Among 12 crystals that contain oxygen, one with a maximum instantaneous d-shell moment of 1.21 μB within 0.09 μB is sought. Candidates are calculated one after another using PBEsol+DMFT in w2dynamics. All structures had been relaxed with HSE06 prior to the calculations reported here. The calculations assume a paramagnet at 600 K. Earlier calculations give the maximum lasting d-shell moment of each candidate, as listed in the following table.

\begin{tabular}{lr}
\hline
candidate & max. lasting moment of a d shell (μB) \\
\hline
LiNbO3 (R3c) & 0.00 \\
Ba2AlRuO6 (Fm-3m) & 2.30 \\
Ba2CuP2O8 (C2/m) & 0.86 \\
AlCuO2 (R-3m) & 0.00 \\
NbInO4 (P2/c) & 0.02 \\
Lu2NiO4 (I4/mmm) & 1.79 \\
Ca2YRuO6 (C2/m) & 2.40 \\
Y2NiO4 (I4/mmm) & 1.80 \\
TiZnO3 (R3c) & 0.03 \\
La2MnCdO6 (R3) & 2.97 \\
Mn2As2O7 (C2/m) & 4.87 \\
ZrNiO3 (R-3) & 1.88 \\
\hline
\end{tabular}

The choice of candidates rests on a trend seen in earlier results for crystals that contain oxygen, where a larger maximum lasting d-shell moment mostly comes with a larger maximum instantaneous d-shell moment.

The initial calculation, for Mn2As2O7, yields 4.88 μB. This is too high, so a crystal with a smaller maximum lasting d-shell moment is taken next: TiZnO3, whose maximum lasting d-shell moment is 0.03 μB. It gives 1.17 μB. This crystal thus meets the target of 1.21 μB within the tolerance and ends the search after two runs.